# Choice of the share of Br replaced by Cl for a wanted maximum zone-centre vibration frequency in AgBr (rock salt)

For AgBr (rock salt), a maximum zone-centre vibration frequency of 117 cm⁻¹ is wanted, within 2 cm⁻¹. The share of Br replaced by Cl that gives it is found from PBE calculations in VASP. Runs are possible only at 0, 25, 50, 75 and 100 %.

The search is started at 100 %. The result is 166 cm⁻¹. Too high a value was returned by the first run. That run had been made at an extreme setting. For this reason the remaining candidates all lie on one side, and 50 % is taken next. The result is 142 cm⁻¹.

The target is approached but not reached. A run further on, at 25 %, gives 127 cm⁻¹. A straight line through the last two results points to about 8 %. The closest available setting, 0 %, gives 116 cm⁻¹. The run at 0 % gives 116 cm⁻¹. The target is met. The search took four runs.